Setting the lattice parameter a of Au2S (Pn-3m): a search over pressure

Au2S (Pn-3m): the pressure is sought at which the lattice parameter a equals 5.216 Å within 0.006 Å. Runs use AM05 in VASP. The available settings are limited to 0, 1.5, 3 and 6 GPa.

First run, at 0 GPa: 5.247 Å. The result so far is too high, and pressure usually shortens the lattice parameters. This points to 1.5 GPa, which gives 5.215 Å. This is within tolerance. The search ends.